Using GPAW with PBE, we looked for the biaxial strain in the (100) plane at which NiPdSi2 (Pmn2_1) attains a volume per atom of 13.823 Å³, accepting results within 0.006 Å³. Runs are available at -0.5, 0, +0.5 and +1 % and at no other settings.

Our first calculation was done at 0 %. It yields 13.754 Å³. The value so far is too low. Since stretching a crystal usually gives it more volume, the next run moved to +0.5 %, which gave 13.796 Å³. The linear estimate based on the last two runs is about +0.82 %. Running at +1 %, the nearest setting on offer, gives 13.823 Å³. This meets the target of 13.823 Å³ within the tolerance, which concludes the search.

For reference, every run discussed so far is collected below in the order it was made.

| strain (%) | volume per atom (Å³) |
|---|---|
| 0 | 13.754 |
| 0.5 | 13.796 |
| 1 | 13.823 |